Among 11 crystals of space group C2, one with a band gap of 1.512 eV, within 0.060 eV, is sought. The band gap is calculated for one candidate after another with PBE+rVV10L in VASP. Prior to these calculations, the structures had been relaxed with PBE. Known values of the mean atomic mass are given for all candidates in the following table.

```
candidate    mean atomic mass (u)
In2AsP                      83.88
Ga2AsP                      61.34
Zr6Hf2C3N5                  63.15
TiVSi3Ge                    42.62
Ti6WMoC2N2                  51.59
Al2AsP                      39.96
AlIn7As2P6                  72.90
Al5In3As2P6                 50.94
ZrTiGe4O12                  34.53
Hg4GeSnSe8                 116.10
Al7InAs2P6                  39.96
```

It is known from earlier results for crystals of space group C2 that the band gap is mostly smaller when the mean atomic mass is higher. The search is directed accordingly. A band gap of 0.279 eV is obtained for the first candidate, Hg4GeSnSe8. The result falls short of the target, and a candidate with a lower mean atomic mass is therefore chosen, namely In2AsP (83.88 u). It yields 0.000 eV. The value obtained for In2AsP does not follow the expected tendency and moves away from the target. The mean atomic mass alone is thus not decisive, and the search proceeds. As the value is too low, Al5In3As2P6 is calculated next, its mean atomic mass being lower at 50.94 u. The result is 1.535 eV. For Al5In3As2P6, the result of 1.535 eV meets the target of 1.512 eV. The search required three runs.